**TaAl2 (P6_222): adjusting the pressure to set the volume per atom**

To find the pressure at which TaAl2 (P6_222) has a volume per atom of 16.02 Å³ (within 0.09 Å³), I ran EAM calculations in LAMMPS. Only 0, 4, 8, 12 and 16 GPa are available as settings for the runs.

At 0 GPa, the first calculation gives 17.44 Å³.

So far the value is too high. The next setting follows from the fact that pressure lowers the volume per atom, which points to 8 GPa. Its result is 16.43 Å³.

From the last two runs, a linear estimate lands at about 11.2 GPa. At 12 GPa, the closest setting available, the result is 16.03 Å³.

The value is acceptably close to 16.02 Å³, so no further runs are needed.

Below is each run in turn, in the same order as in the text above.

| pressure (GPa) | volume per atom (Å³) |
|---|---|
| 0 | 17.44 |
| 8 | 16.43 |
| 12 | 16.03 |